Find the pressure for which the density of Re (hcp) equals 21.13 g/cm³, within 0.20 g/cm³. The calculations use PBE and run in the unnamed plane-wave code. The runs can be done at 0, 0.9, 15 and 22.5 GPa. No other settings are possible.

We start at 0 GPa. The result is 20.68 g/cm³. We have a value that is too low. It is known that pressure raises the density. This points to 15 GPa as the next setting. That run gives 21.48 g/cm³.

The target lies between the results at 0 GPa and 15 GPa. So the next run is at 0.9 GPa, between the two. It gives 20.73 g/cm³. No setting meets the tolerance. The target 21.13 g/cm³ falls between the results for 0.9 GPa and 15 GPa, which are neighbouring settings. The closer of the two is 15 GPa. It gives 21.48 g/cm³. A linear estimate puts the target at about 8.42 GPa.